For ZnO (wurtzite), we searched for the uniaxial strain along x at which the shortest interatomic distance equals 1.986 Å to within 0.001 Å, using PBEsol as implemented in the unnamed code. Runs could be performed only at 0, +0.6, +1.2, +1.8, +2.4 and +3 %.

A first run at 0 % gives 1.969 Å. At this point the value is too low. It is known that stretching a crystal usually moves its atoms apart. Following this, we chose +1.2 %, which gives 1.977 Å. A straight line through the last two runs reaches the target at about +2.55 %. The nearest available setting is +2.4 %, which gives 1.985 Å. The result falls within the tolerance, which completes the search after three runs.